Searching crystals that contain gallium for a target maximum zone-centre phonon frequency without LO shift

Among 11 crystals that contain gallium, we seek one whose maximum zone-centre phonon frequency without LO shift is 644.87 cm⁻¹, to within 20.00 cm⁻¹. Runs in SevenNet 0.13.0 with SevenNet-l3i5+D3(BJ) give the maximum zone-centre phonon frequency without LO shift candidate by candidate. The table lists the bulk modulus of every candidate, taken from earlier calculations.

| candidate | bulk modulus (GPa) |
|---|---|
| GaIn2Se2S (Cm) | 29.70 |
| Sc4GaN5 (R-3m) | 208.45 |
| GaInS3 (R32) | 84.81 |
| Al5GaN6 (P31m) | 200.15 |
| Ga2CS (R3m) | 107.02 |
| GaIn4N5 (I-4) | 140.10 |
| Ga8Te3Se3S2 (Pm) | 24.53 |
| AlGaSbAs (R3m) | 62.66 |
| AlGa2InO6 (P-3m1) | 192.04 |
| ScZn3GaO6 (R3m) | 150.83 |
| GaIn3Se3S (Pm) | 30.21 |

In crystals that contain gallium, a higher bulk modulus usually comes with a higher maximum zone-centre phonon frequency without LO shift, according to earlier results. The search relies on this.

The first calculation treats GaInS3 and yields 341.88 cm⁻¹.

The result stays under the target. The next candidate, AlGa2InO6, has a higher bulk modulus (192.04 GPa) and gives 653.28 cm⁻¹.

The result matches the target of 644.87 cm⁻¹ within the tolerance. This is the crystal the search looks for.